## Which share of P replaced by As gives SiP2O7 (P2_1/c) the wanted lattice parameter b

For SiP2O7 (P2_1/c), we look for the share of P replaced by As at which the lattice parameter b equals 7.2397 Å to within 0.0100 Å. Each run uses PBEsol in VASP 6.6.1. The available runs cover 0, 25, 50, 75 and 100 % and no other settings.

We start at 50 % and obtain 7.3086 Å. Too high, but a single run does not tell us the direction. At 100 % the result is 7.4465 Å.

A straight line through the last two runs reaches the target at about 25 %. The nearest available setting is 25 %, which gives 7.2459 Å. That meets the target of 7.2397 Å within the tolerance. The search ends after three runs.